The strain normal to the plane of Pt2SiGe (Pmma) depends on the biaxial strain in the (001) plane. We look for the setting that gives -0.6 %, within 0.1 %. Each run uses r2SCAN in VASP 6.6.1. We can run the calculation only at -2, -1, +1 and +2 %.

We begin with -1 %. This gives 0.7 %. Physics points the way here: a crystal that is stretched in a plane usually gets thinner across it. With the value too high, we pick +2 %. The result is -1.1 %.

A straight line through the last two runs reaches the target at about +1.2 %. The nearest available setting is +1 %. It gives -0.6 %. That is close enough to -0.6 %, and we stop here after three runs.

Each run from the steps above has one row in the table. The rows follow the order of the runs.

```
strain (%),normal strain (%)
-1,0.7
2,-1.1
1,-0.6
```